# Matching a prescribed effective hole mass within crystals of space group Cm that contain phosphorus

Among 11 crystals of space group Cm that contain phosphorus, one with an effective hole mass of 0.169 mₑ within 0.010 mₑ is sought. Candidates are calculated one after another using PBEsol in Quantum ESPRESSO. Values of band gap for the candidates, obtained in earlier calculations, are collected in the table below.

| candidate | band gap (eV) |
|---|---|
| Al5BP6 | 1.09 |
| AlIn2AsP2 | 0.87 |
| Ga5SbAs2P2 | 0.49 |
| AlGaInP3 | 1.42 |
| In7AsP6 | 0.39 |
| Al3B3P2N4 | 1.08 |
| Al3Ga3InP7 | 1.37 |
| Ga4InAs2P3 | 0.77 |
| Ga5As4P | 0.67 |
| AlGa2AsP2 | 1.35 |
| Al3Ga2AsP4 | 1.41 |

For crystals of space group Cm that contain phosphorus, previous results show a larger effective hole mass in most cases where the band gap is larger. This relation directs the search. The search begins with Al5BP6, whose effective hole mass comes out as 0.352 mₑ. Since the result is too high, AlIn2AsP2 is chosen next for its smaller band gap (0.87 eV). Its calculation yields 0.166 mₑ. The result matches the target of 0.169 mₑ within the tolerance, so this is the crystal that was looked for.